So here's the problem: for Zr2NiPtSi4 (Pm), what biaxial strain in the (001) plane gives a strain normal to the plane of 2.5 %, to within 0.2 %? We'll work it out with PBE calculations in GPAW. We can only run the calculation at a fixed set of settings, namely -2, -1, +1 and +2 %.

At +2 %, the first calculation comes out at -2.1 %. The current value is too low. It is known that a crystal that is stretched in a plane usually gets thinner across it. Following that, the next setting is +1 %, with a result of -1.0 %. A linear estimate from the last two points puts the target near -2.2 %. So we go to -2 %, the closest available setting, and get 2.4 %. This result is within the tolerance, which ends the search.